This entry searches 13 crystals that contain ruthenium for one with a density of states near the Fermi level of 0.586 states/eV per atom, within 0.030 states/eV per atom. Candidates are calculated one by one with PBEsol in Quantum ESPRESSO 7.5. The table lists the mean atomic mass of all candidates, known beforehand.

| candidate | structure | mean atomic mass (u) |
|---|---|---|
| CuRu | R-3m | 82.3 |
| Co3Au3Ru2 | P4mm | 121.2 |
| Ru3SiGe4 | P3m1 | 77.7 |
| RuMo | P-3m1 | 98.5 |
| Al4CoNiRu2 | R-3m | 53.5 |
| ZrRuAs | P-62m | 89.1 |
| RuRe | P3m1 | 143.6 |
| Ni3RuSi3Ge | R3 | 54.3 |
| ZrTaRuN3 | P-6 | 69.2 |
| Ru2SiO | P-6m2 | 61.6 |
| Sr2TiRuO6 | I4/m | 42.0 |
| RuWN2 | R-3m | 78.2 |
| PdRuSi4 | R-3m | 53.3 |

Earlier results for crystals that contain ruthenium show that a higher mean atomic mass mostly goes with a higher density of states near the Fermi level. This guides the choice. Run 1 is CuRu. Its density of states near the Fermi level comes out as 1.104 states/eV per atom. That is too high. So the next candidate has a lower mean atomic mass: Sr2TiRuO6, with 42.0 u. It gives 0.548 states/eV per atom. A straight line through the last two results puts the target at a mean atomic mass of about 44.8 u. Of the candidates left, PdRuSi4 comes nearest, with 53.3 u. It gives 0.343 states/eV per atom. The rule of thumb fails for PdRuSi4. Its result lies further from the target. Other things than the mean atomic mass matter too. Search continues. Because the value is too low, the search turns to Ru3SiGe4, which has a higher mean atomic mass (77.7 u). The calculation gives 0.706 states/eV per atom. A linear estimate from the last two results gives a mean atomic mass of about 69.6 u. The nearest candidate left is ZrTaRuN3 (69.2 u). Result: 0.595 states/eV per atom. This crystal meets the target. Done.